Which biaxial strain in the (0001) plane gives TiTaSnS6 (P3m1) a volume per atom of 20.260 Å³, within 0.040 Å³? Runs with PBE+D3(BJ) in GPAW settle this. Calculations can only be run at the following settings: -1, 0, +1 and +2 %.

We start at 0 % and obtain 19.690 Å³. The current result is too low. Given that stretching a crystal usually gives it more volume, +1 % is the sensible next choice, and it yields 19.981 Å³. A linear estimate from the last two runs puts the target near +2.0 %. We take the closest setting, +2 %, and obtain 20.269 Å³. That lies within the tolerance, and the search is complete after three runs.

The runs described above are collected in the following table, in the order they were performed.

| strain (%) | volume per atom (Å³) |
|---|---|
| 0 | 19.690 |
| 1 | 19.981 |
| 2 | 20.269 |